### A search of crystals of space group P4/nmm for a given density

Which of 14 crystals of space group P4/nmm has a density of 7.978 g/cm³, within 0.200 g/cm³? The density is calculated with PET-OMat-S in UPET 0.3.1, one candidate at a time. For guidance, here is the known mean atomic mass of each candidate:

<table>
<tr><th>candidate</th><th>mean atomic mass (u)</th></tr>
<tr><td>LaIr2Si2</td><td>115.90</td></tr>
<tr><td>LaSbTe</td><td>129.42</td></tr>
<tr><td>SnClF</td><td>57.72</td></tr>
<tr><td>ZrAg</td><td>99.55</td></tr>
<tr><td>MnCoAs</td><td>62.93</td></tr>
<tr><td>MnInNiCu</td><td>73.00</td></tr>
<tr><td>TiNbC2</td><td>41.20</td></tr>
<tr><td>CoRuAs</td><td>78.31</td></tr>
<tr><td>YOF</td><td>41.30</td></tr>
<tr><td>LaTeCl</td><td>100.65</td></tr>
<tr><td>CrBrCl</td><td>55.78</td></tr>
<tr><td>CuBiTeO</td><td>104.03</td></tr>
<tr><td>PrClO</td><td>64.12</td></tr>
<tr><td>ZnCr4Ga</td><td>57.18</td></tr>
</table>

Among crystals of space group P4/nmm, those with a higher mean atomic mass mostly have a higher density. We use this trend to choose the next candidate. The search begins with MnInNiCu. The result is 8.493 g/cm³. Too high. Next comes MnCoAs, whose mean atomic mass is lower at 62.93 u. Its result is 7.842 g/cm³. Its result meets the target of 7.978 g/cm³. This crystal is the answer.